## Searching crystals of space group P422 for a target lattice parameter a

Which of 11 crystals of space group P422 has a lattice parameter a of 6.01 Å, within 0.04 Å? To find out, I calculated the lattice parameter a with PET-OMat-S in UPET 0.3.1 for one candidate after another.

Each candidate is listed below with its mean atomic mass, known in advance.

| candidate | mean atomic mass (u) |
|---|---|
| TaWSe8 | 100 |
| HfWTe8 | 138 |
| TaSnS8 | 56 |
| TaNbSe8 | 91 |
| ZrWS8 | 53 |
| ZrWTe8 | 130 |
| WSnTe8 | 132 |
| ZrWSe8 | 91 |
| Nb8Ni2SiSb | 84 |
| ZrHfTi2O8 | 41 |
| In8Ni2AgAu | 112 |

Earlier results show that, among crystals of space group P422, a higher mean atomic mass mostly goes with a larger lattice parameter a. This guided which candidate I tried next. I calculated ZrHfTi2O8 first. The result was 5.12 Å. The result was below the target, so the next run was TaWSe8, with its higher mean atomic mass of 100 u. It gave 6.06 Å. Too high. I picked TaNbSe8 next, with a lower mean atomic mass of 91 u, and obtained 6.02 Å. Since this result is within the tolerance, I stopped here. This is the crystal the search was for.